## Searching crystals of three elements for a chosen band gap

We search among 16 crystals of three elements for one with a band gap of 6.41 eV within 0.30 eV, computing one candidate after the other with GLLB-SC in GPAW. The structures come from a prior relaxation with LDA.

The mean atomic mass is known beforehand for every candidate, as the table shows.

```
candidate         structure  mean atomic mass (u)
Zn5Cd3S8                 Pm                 57.54
In2AsP                 P3m1                 83.88
Zn3SeS2                  Cc                 56.54
LiZnSb               P6_3mc                 64.69
HfSi2O6                C222                 36.74
Mg5CdTe6                 C2                 83.29
ZrTi3O8                  Pm                 30.23
SrTiO3                 P4mm                 36.70
CaZrO3                 Pnma                 35.86
Al5InSb6               P31m                 81.69
SrAs2O6               P-31m                 37.05
K2TeCl6               Fm-3m                 46.50
GaAlAs2                  Cm                 61.64
NaNbO3     cubic perovskite                 32.78
NaNbO3                  R3c                 32.78
K2ICl                  R-3m                 60.14
```

To choose candidates, we use a trend from earlier results: among crystals of three elements, a higher mean atomic mass mostly comes with a smaller band gap.

First we compute HfSi2O6 and find a band gap of 9.30 eV. Too high, so we turn to a higher mean atomic mass and pick Zn3SeS2 (56.54 u). The result is 3.44 eV. Fitting a straight line to the last two results places the target at a mean atomic mass of about 46.50 u. K2TeCl6, at 46.50 u, is the closest of those left, and its result is 3.47 eV. We need a lower mean atomic mass and take SrAs2O6, with 37.05 u. It returns 6.43 eV. This meets the target 6.41 eV, so this crystal is the one we look for. The search ends after four runs.